Among 12 crystals that contain silicon, the aim was a minimum direct gap of 1.81 eV to within 0.20 eV. Each candidate was calculated in turn with PBE0@PBE in GPAW. All structures had first been relaxed with r2SCAN. The table gives the mean atomic mass of each candidate, known in advance.

```
candidate	mean atomic mass (u)
SiO2 (P6_3/mmc)	20.0
HfSi3Ge2N8 (C2)	37.1
SiGe5 (Imm2)	65.2
SnSiO4 (P-42_1m)	35.1
Al2SiO5 (Cmcm)	20.3
SiGe2Sn3N8 (Pm)	45.8
Ca2Si (antifluorite)	36.1
ZrSiC2 (R3m)	35.8
ZrSi2GeO8 (C2)	29.0
Si3SnO8 (P1)	27.6
SnSiO4 (Cc)	35.1
HfSiSe4 (I4_1/amd)	87.1
```

In earlier results for crystals that contain silicon, the minimum direct gap was mostly smaller when the mean atomic mass was higher. The candidates were chosen with this in mind.

The search began with SnSiO4 (P-42_1m), at 4.75 eV. Too high: the next choice was SiGe2Sn3N8, whose mean atomic mass was higher at 45.8 u. The result was 3.07 eV. Since the result was too high, we chose SiGe5, with a higher mean atomic mass of 65.2 u. It gave 1.77 eV. With this result the crystal was identified, and the search was complete.